Goal: a Debye temperature of 396.4 K, within 7.0 K, among 12 crystals that contain zinc. Candidates are calculated singly with MACE-MPA-0 in MACE. For all candidates, the mean atomic mass is known in advance:

| candidate | structure | mean atomic mass (u) |
|---|---|---|
| ZnSn2PbO6 | R3 | 60.60 |
| Ba3Zn3As2TeO14 | P321 | 48.24 |
| ZnSnAsP | I2_12_12_1 | 72.50 |
| Mg2ZnHgO4 | Amm2 | 47.32 |
| Zn3Si2GeP6 | C2 | 42.57 |
| MgZn4CuO6 | P3m1 | 37.11 |
| La2ZnMo3O10 | I-4m2 | 49.44 |
| Zn6Se5S | C2/m | 68.27 |
| Mg2Zn3O5 | Imm2 | 32.47 |
| Zn2TeSe | R3m | 84.33 |
| Zn3HgTe2Se2 | Pm | 101.23 |
| Zn4TeSeS2 | Pmm2 | 66.53 |

Earlier results hold a useful trend for crystals that contain zinc. Their Debye temperatures mostly fall as their mean atomic masses rise, so a higher mean atomic mass points to a lower Debye temperature, and this guides the choice.

For the first candidate, Mg2Zn3O5, the result is 461.9 K. Too high, so we move to a higher mean atomic mass. For La2ZnMo3O10, with 49.44 u, the result is 355.0 K. A straight line through the last two points reaches the target at a mean atomic mass near 42.87 u. Closest among the rest is Zn3Si2GeP6, with 42.57 u, giving 400.3 K. That meets the tolerance. The search ends here after three runs.